The search concerned 10 crystals that contain zirconium. A maximum zone-centre phonon frequency without LO shift of 214.75 cm⁻¹, with a tolerance of 20.00 cm⁻¹, was to be found, and the candidates were calculated one at a time at the PET-MAD-S 1.6 level with UPET 0.3.1. From earlier calculations, the following values of mean nearest-neighbour distance are available for the candidates.

\begin{tabular}{lr}
\hline
candidate & mean nearest-neighbour distance (Å) \\
\hline
Zr2HfV2N5 (R-3m) & 2.170 \\
Zr5Bi4 (P6\_3/mcm) & 2.990 \\
Zr3C2 (P-3m1) & 2.294 \\
YZrHf2 (P-6m2) & 3.183 \\
ZrTi5N6 (C2/m) & 2.101 \\
ZrTi4N5 (I4/mmm) & 2.098 \\
Ca3Zr3In2N2 (P-4m2) & 2.489 \\
ZrMo2N3 (P6\_3/mmc) & 2.175 \\
ZrNb4C2N3 (R3m) & 2.221 \\
ZrTiW2N4 (I-4m2) & 2.144 \\
\hline
\end{tabular}

In earlier results for crystals that contain zirconium, candidates with a larger mean nearest-neighbour distance mostly showed a lower maximum zone-centre phonon frequency without LO shift. The search is directed accordingly.

The first candidate was Ca3Zr3In2N2, for which a maximum zone-centre phonon frequency without LO shift of 514.13 cm⁻¹ was obtained. Since the last result was too high, a candidate with a larger mean nearest-neighbour distance was taken. For YZrHf2 (3.183 Å), 154.13 cm⁻¹ was obtained. A linear estimate from the last two results indicated a mean nearest-neighbour distance of about 3.066 Å. The nearest remaining candidate, Zr5Bi4 (2.990 Å), yielded 213.92 cm⁻¹. The target of 214.75 cm⁻¹ is thus met within the tolerance, and the search is concluded after three runs.